Here is our question. Which of 8 crystals of the Cu3Au type has a density of 6.63 g/cm³, within 0.50 g/cm³? We calculate the density for one candidate at a time, using PBEsol+D3(BJ) in GPAW. We already know the mean atomic mass of each candidate. They are shown in the table below.

| candidate | mean atomic mass (u) |
|---|---|
| In3Sb | 117 |
| Rh3Ir | 125 |
| Cu3Pd | 74 |
| Au3Pd | 174 |
| CoPd3 | 95 |
| MnPt3 | 160 |
| Fe3Ge | 60 |
| ScAl3 | 31 |

Earlier work on crystals of the Cu3Au type gives us a hint. If the mean atomic mass is higher, the density is mostly higher as well. We follow this hint when choosing. We start with Rh3Ir. The calculation gives 15.54 g/cm³. This result is too high. So we pick a crystal with a lower mean atomic mass. We choose ScAl3, whose mean atomic mass is 31 u. It gives 3.21 g/cm³. A straight line through the last two results puts the target at a mean atomic mass of about 57 u. Of the remaining candidates, Fe3Ge comes nearest (60 u), and it gives 8.78 g/cm³. This search ends without finding the wanted crystal. The results so far narrow the mean atomic mass down to a range. The search rule narrows it in the same way. That range runs from 31 u to 60 u. No untried candidate has a mean atomic mass inside it. The closest we came was Fe3Ge, at 8.78 g/cm³.